The question is at which biaxial strain in the (10-10) plane the minimum optical phonon frequency of MoP (WC type) reaches 399 cm⁻¹, within 3 cm⁻¹. I answer it with r2SCAN calculations in the unnamed code. The set of settings I can compute is fixed to 0, +1.5, +3 and +4.5 %, and no other setting can be checked.

I start at +4.5 %. The result is 341 cm⁻¹. I began at the extreme setting of the range. That result fell short of the target, which leaves only the settings on one side. With +3 % I get 362 cm⁻¹.

I estimate the target at about +0.4 % with a straight line through the previous two runs. Running at 0 %, the nearest setting, I obtain 399 cm⁻¹. With this the target is met, and I close the search after three runs.